# Searching crystals of three elements for a given band gap

The question is which of these 14 crystals of three elements has a band gap of 0.7 eV, within 0.1 eV. The band gap is calculated with GLLB-SC in GPAW 26.7.0, one candidate at a time. All geometries come from an earlier relaxation with PBE+D3(BJ).

Here is the mean atomic mass for all candidates, which was known beforehand.

| candidate | mean atomic mass (u) |
|---|---|
| ZrHfSe4 (P2_1/m) | 98 |
| HfSn4S10 (P-3m1) | 65 |
| Ga2TeSe (Cm) | 87 |
| W2SeS3 (Pm) | 90 |
| SiSeS (Ima2) | 46 |
| PtSnS4 (C2/m) | 74 |
| Hf3Se2S4 (C2/m) | 91 |
| Ga2SeS (R3m) | 63 |
| TiSnS4 (P-3m1) | 49 |
| ZrSn4S10 (P-3m1) | 59 |
| W3MoS8 (R3m) | 75 |
| HfSn2Se6 (C2/m) | 99 |
| SnSeS (P2/m) | 77 |
| Sb2Te2S (R3m) | 106 |

Earlier results for crystals of three elements show that those with a higher mean atomic mass mostly have a smaller band gap. That guides the choice of the next candidate.

Starting with HfSn2Se6, the calculated band gap is 0.5 eV.

The result is below the target, so I moved to a crystal with a lower mean atomic mass, namely ZrHfSe4 at 98 u. It gives 0.7 eV.

That result is within the tolerance of the target, so this is the crystal the search was after.